Among 11 crystals of space group Cmc2_1, the aim was to find one with an effective electron mass of 1.01 mₑ within 0.04 mₑ. The effective electron mass was calculated for one candidate at a time with PBEsol in CP2K 2026.2.

For each candidate, the band gap was already available from earlier calculations and is listed here.

| candidate | band gap (eV) |
|---|---|
| Ba2Nb2O7 | 2.6 |
| Ca2Nb2O7 | 2.9 |
| La2Hf2O7 | 4.1 |
| Ti2N2O | 2.1 |
| Sr2Nb2O7 | 2.7 |
| B3P2N | 0.6 |
| AlGa2N3 | 2.6 |
| ZnGeO2 | 1.2 |
| La2Si2O7 | 3.5 |
| Ge2N2O | 2.5 |
| LuTaO4 | 3.5 |

Candidates were selected using the trend found earlier for crystals of space group Cmc2_1: a larger band gap mostly came with a larger effective electron mass. A first calculation for LuTaO4 yielded an effective electron mass of 1.70 mₑ. The next candidate, Ti2N2O, was chosen for its smaller band gap of 2.1 eV, because the previous value was too high. It gave 0.93 mₑ. A straight line through the last two results placed the target at a band gap of about 2.2 eV. Of the remaining candidates, Ge2N2O came closest (2.5 eV) and gave 0.31 mₑ. For Ge2N2O, the value moved away from the target in spite of the rule of thumb. Other factors besides the band gap evidently played a role, and further candidates were calculated. Since the value fell short of the target, the next candidate had a larger band gap. This was Sr2Nb2O7 (2.7 eV), which gave 1.03 mₑ. This value agreed with the target of 1.01 mₑ within the tolerance, and the crystal was taken as the one sought.